Task: find the strain along [001] under uniaxial stress at which the mean nearest-neighbour distance of SrTi2PbO6 (I4mm) reaches 2.048 Å, within 0.001 Å. Calculations use MACE-MPA-0 in MACE 0.3.16. The calculations cover -2.25, -1.5, -0.75 and 0 %. No other settings are available.

First run, at 0 %: 2.044 Å. Too low on the first run, which used an end setting. The remaining settings all lie on one side. Next: -0.75 %. Result: 2.047 Å. The run at -0.75 % gives 2.047 Å. This is within tolerance. Done in two runs.